The biaxial strain in the (100) plane is sought at which the density of Ge2SnN4 (P2_1/m) comes to 5.55 g/cm³, to within 0.01 g/cm³. Runs use r2SCAN with VASP 6.6.1. The answer is limited to the computed settings, which are -1.5, -1, -0.5 and 0 %.

A first calculation at 0 % yields 5.52 g/cm³.

So far the value is too low. It is known that stretching a crystal usually lowers its density. Accordingly -0.5 % is tried next and yields 5.55 g/cm³. The result meets the target of 5.55 g/cm³ within the tolerance. The search is complete.